Among 10 mercury-doped crystals, the question is which has a substitution energy of 0.79 eV, within 0.04 eV. To answer it, candidates are calculated in turn with PET-OMAD-S in UPET. The following table collects the distance to the site's neighbours of the candidates from earlier calculations.

```
candidate,crystal structure,defect,mean distance to neighbours (Å)
In2CuAu3,P4mm,"Hg-doped, cell of 24 atoms",2.903
InCuSe2,I-42d,"Hg-doped, cell of 32 atoms",2.655
GaAlP2,P-4m2,"Hg-doped, cell of 32 atoms",2.497
InPt7,Fm-3m,"Hg-doped, cell of 32 atoms",2.808
In,fcc,"Hg-doped, cell of 27 atoms",3.288
AlCuTe2,I-42d,"Hg-doped, cell of 32 atoms",2.779
Al4Ga4Sb5As3,Cm,"Hg-doped, cell of 32 atoms",2.685
InP,zinc blende,"Hg-doped, cell of 32 atoms",2.526
GaIn4As5,R3m,"Hg-doped, cell of 30 atoms",2.608
GaCuS2,I-42d,"Hg-doped, cell of 32 atoms",2.509
```

For mercury-doped crystals, previous results suggest a simple guide: where the distance to the site's neighbours is larger, the substitution energy is mostly lower. The candidates are picked with this in mind.

The search starts with Hg-doped GaAlP2, which gives 1.58 eV.

Because this is too high, we try Hg-doped In2CuAu3, which has a larger distance to the site's neighbours (2.903 Å), and obtain 0.41 eV.

The last two points, on a straight line, reach the target at a distance to the site's neighbours near 2.771 Å. The nearest candidate still untried is Hg-doped AlCuTe2 (2.779 Å), which gives 0.79 eV.

The search ends with this crystal, after three runs.